### Selecting one of the crystals that contain zinc by its minimum direct gap

One at a time, candidates from 9 crystals that contain zinc are calculated with r2SCAN in VASP, until one shows a minimum direct gap of 1.75 eV within 0.04 eV. The geometries come from an earlier relaxation with PBE. Below, each candidate is listed with its mean atomic mass, which is known beforehand.

| candidate | mean atomic mass (u) |
|---|---|
| Zn2TeSe (R3m) | 84 |
| MgZn6CdS8 (P-42m) | 49 |
| Mg3Zn4Se5S2 (R3m) | 57 |
| ZnGeSn2O4 (Cm) | 55 |
| Zn4CdSe4S (R3m) | 72 |
| Zn7Se5S2 (R3m) | 65 |
| ZnS (NiAs type) | 49 |
| Zn2GeSnO6 (R3) | 42 |
| ZnCd3S4 (P-43m) | 66 |

Among crystals that contain zinc, a higher mean atomic mass has mostly gone with a smaller minimum direct gap in earlier results, and the search uses this as a guide.

The search starts with MgZn6CdS8, whose minimum direct gap comes out as 2.48 eV. That is too high, so a crystal with a higher mean atomic mass comes next: ZnCd3S4, whose mean atomic mass is 66 u. It gives 1.66 eV. On a straight line through the two latest results, the target corresponds to a mean atomic mass near 64 u. Next is Zn7Se5S2, the closest of those left at 65 u. It gives 1.74 eV. This is the crystal the search was looking for, found after three runs.